## Finding a target lattice parameter c among crystals of space group I4mm that contain oxygen

The goal is a lattice parameter c of 9.0334 Å, within 0.2000 Å. The candidates are 11 crystals of space group I4mm that contain oxygen. We calculate them one after the other with revPBE, using SIESTA 5.4.2.

For every candidate, the mean atomic mass is known in advance. Here it is.

```
candidate  mean atomic mass (u)
SrTaZnO4                  56.85
SrZnOsO4                  58.18
TaNbO5                    50.55
NbMoO5                    38.41
HfMoO5                    50.63
WSnO5                     54.65
HfWO5                     63.19
ZrWO5                     50.72
VMoO5                     32.41
TiWO5                     44.53
VWO5                      44.97
```

Earlier results for crystals of space group I4mm that contain oxygen show a pattern. Those with a higher mean atomic mass mostly have a larger lattice parameter c. This guides our choice. First we calculate SrZnOsO4. Its lattice parameter c is 12.8555 Å. The value is above the target. So the next crystal should have a lower mean atomic mass. VMoO5 has 32.41 u, and it gives 8.9613 Å. This value is close enough to 9.0334 Å. We have found our crystal.